We look for a crystal among 10 crystals that contain tellurium whose volume per atom is 25.78 Å³, to within 0.40 Å³. Candidates are calculated one by one with rev-vdW-DF2 in VASP 6.6.1. The following table lists the known mean atomic mass of each candidate.

```
candidate    structure  mean atomic mass (u)
PtTe              R-3m                161.34
CuTe              Pmmn                 95.57
MoTe2           P2_1/m                117.05
MoTe2         P6_3/mmc                117.05
InTe         rock salt                121.21
PdTe2        CdI2 type                120.54
HfTe2        CdI2 type                144.56
PbTe         rock salt                167.40
InTe            I4/mcm                121.21
BeTe       zinc blende                 68.31
```

Among crystals that contain tellurium, a higher mean atomic mass has mostly gone with a larger volume per atom in earlier results. We use this to pick the next candidate.

The search begins with PbTe, and the result is 34.57 Å³.

Since the result exceeds the target, the next choice is MoTe2 (P2_1/m), whose mean atomic mass of 117.05 u is lower. It yields 25.51 Å³.

That matches the target of 25.78 Å³, so this crystal is the one sought.